The question addressed was at which pressure the lattice parameter c of Si2GeSnC2 (Imm2) attains 15.896 Å, within 0.020 Å. It was answered by PET-OMAD-S calculations performed with UPET. Only the settings 0, 3, 6 and 9 GPa can be used for the runs.

The first run, at 9 GPa, gave 15.575 Å. A value that is too low has been obtained up to this point. Since pressure usually shortens the lattice parameters, the setting 6 GPa is selected next, and the result is 15.666 Å. A linear estimate from the two most recent runs gives about -1.6 GPa. Since 0 GPa is the nearest available setting, it was used. The result was 15.890 Å. This lies within the tolerance, and the search is ended.